# Selecting from films that contain germanium by minimum direct gap

Goal: among 13 films that contain germanium, find one with a minimum direct gap of 1.73 eV within 0.10 eV. Each candidate is calculated in turn with PBEsol using VASP 6.6.1. Earlier calculations give the mean nearest-neighbour distance of each candidate:

```
candidate            crystal structure                     film  mean nearest-neighbour distance (Å)
MgGeO2(001)                       Pnma                   15.1 Å                               1.8998
GeSnTeS(11-20)                     R3m                    4.1 Å                               2.5582
GeS(11-20)                         R3m                    7.5 Å                               2.4294
Zr3Ge2O10(001)                       –   8 Å, Ge at the surface                               1.8962
GeSb2Se4(11-20)                   R-3m                    3.9 Å                               2.5100
GeO2(0001)                      P3_221                    7.6 Å                               1.7578
Cd3Hg2Ge5N10(11-20)                  –   8 Å, Hg at the surface                               1.9062
Si2GeN4(010)                    P2_1/m                    6.0 Å                               1.6916
TiGeO4(010)                       Cmmm                    6.4 Å                               1.8434
Sc2GeTe4(100)                    I-4m2                    5.8 Å                               2.7596
Mg2Ge(111)                           –  11 Å, Mg at the surface                               2.7176
Ge3Sn2O10(001)                       –   7 Å, Sn at the surface                               1.9081
SiGeO4(010)                         Pc                   14.1 Å                               1.6467
```

For films that contain germanium, a larger mean nearest-neighbour distance has mostly gone with a smaller minimum direct gap in earlier results. The choice is guided by that. First up: SiGeO4(010), with a minimum direct gap of 2.94 eV. With the value too high, GeS(11-20) is tried next for its larger mean nearest-neighbour distance of 2.4294 Å. Result: 0.98 eV. With the value too low, Cd3Hg2Ge5N10(11-20) is tried next for its smaller mean nearest-neighbour distance of 1.9062 Å. Result: 0.45 eV. Contrary to the rule of thumb, Cd3Hg2Ge5N10(11-20) takes the result away from the target, showing that mean nearest-neighbour distance is not the whole story. Searching continues. Since the result falls short of the target, GeO2(0001) follows, with a smaller mean nearest-neighbour distance of 1.7578 Å, and yields 2.83 eV. Drawing a straight line through the last two points suggests a mean nearest-neighbour distance of roughly 1.8264 Å, so TiGeO4(010) (1.8434 Å) is next. It gives 1.79 eV. This crystal is the one sought, matching 1.73 eV. The search ends after five runs.